# Finding a crystal with a given longitudinal speed of sound among crystals that contain aluminium

We look for a crystal with a longitudinal speed of sound of 7.0 km/s, within 0.2 km/s, among 14 crystals that contain aluminium. Each candidate is calculated separately with PBE, using VASP 6.6.1. For each candidate, the mean nearest-neighbour distance has been computed before. The following table lists these values.

```
candidate	structure	mean nearest-neighbour distance (Å)
AlInAu	half-Heusler	2.757
AlGa2SbAs2	I-4m2	2.533
AlAuSe2	P6_3/mmc	2.469
Al5As4P	Imm2	2.444
Al2Ga3InP6	Pm	2.396
Al2Ga2SbAs2P	P2	2.472
Al3InN4	P-43m	1.953
Al5GaAs5P	Pmm2	2.450
LuAl2BiO6	R3	1.986
Al5GaAsP5	Pmm2	2.390
AlGa4Sb5	I-4m2	2.693
AlGa2N3	P3m1	1.936
TiAlCo2	P4/mmm	2.530
Al4SbAs2P	R3m	2.474
```

Earlier results for crystals that contain aluminium show that those with a larger mean nearest-neighbour distance mostly have a lower longitudinal speed of sound. This trend guides the choice of the next candidate.

For Al5As4P, the first candidate, the result is 6.1 km/s. Since the last result is too low, Al5GaAsP5 is chosen next for its smaller mean nearest-neighbour distance of 2.390 Å. The calculation gives 7.1 km/s. This is the crystal the search was looking for, so no further candidates need to be checked.